This section describes a search for the thickness of a film with (11-20) faces that brings the electron affinity of MgCd3Te4 (R3m) to 3.75 eV, within a tolerance of 0.03 eV. All runs used PBEsol in the unnamed plane-wave code. The setting can take only the values 4.6, 6.9, 9.2 and 11.5 Å, and no other values were available for the calculations.

The first run, at 4.6 Å, gives 3.33 eV. Because the first run was made at an extreme setting and its value came out too low, the search can move in one direction only. With 6.9 Å, the result is 3.65 eV. Moving in the same direction, but further, to 11.5 Å, gives 3.84 eV. With the target between the values at 6.9 Å and 11.5 Å, the next setting is 9.2 Å, between the two, giving 3.77 eV. This is within the tolerance of the target, and the search ends here.